Calculations with r2SCAN in VASP are used to find the biaxial strain in the (100) plane at which Al2GaN3 (I4/mmm) has a mean nearest-neighbour distance of 1.997 Å. A deviation of up to 0.002 Å is accepted. The search is limited to the settings -2.25, -1.5, -0.75 and 0 %, since runs are possible there and nowhere else.

The search starts at 0 %. The result is 2.021 Å. The current result is too high, and stretching a crystal usually moves its atoms apart. The search therefore continues with -1.5 %, which gives 1.998 Å. This result is close enough to the target, so no further run is needed.